The aim is to determine the pressure at which the lattice parameter a of WAsO4 (I4_1/a) reaches 4.9922 Å to within 0.0060 Å. The question is addressed through calculations with PBEsol in VASP. Runs were possible at 0, 2, 4 and 8 GPa only, and the discussion below is confined to these settings.

As a starting point, the calculation at 0 GPa gives 5.0296 Å. At 2 GPa, the calculation gives 5.0092 Å. This setting was selected because the preceding value was too high and because pressure usually shortens the lattice parameters. A straight line through the last two results reaches the target at about 3.7 GPa. The nearest available setting is 4 GPa, which gives 4.9895 Å. With this result, the target of 4.9922 Å is met within the tolerance, and the search concludes after three runs.